Calculations with LDA in GPAW locate the biaxial strain in the (0001) plane that brings the minimum direct gap of MgWN2 (P6_3/mmc) to 1.75 eV, within 0.01 eV. All structures are those obtained by prior relaxation with HSE06. Values exist only at -1, 0, +1 and +2 %, with no intermediate settings.

At +2 % the result is 1.60 eV. With the first run at the end of the range already too low, the remaining candidates lie on one side. Of these, 0 % comes next and gives 1.71 eV. A linear estimate places the target at about −0.7 %. The run at the nearest setting, −1 %, yields 1.78 eV. The target of 1.75 eV lies between the results for the adjacent settings −1 % and 0 %, neither of which is within the tolerance. The search therefore ends without a match. The nearest result, 1.78 eV, belongs to −1 %, and linear interpolation places the target at about −0.6 %.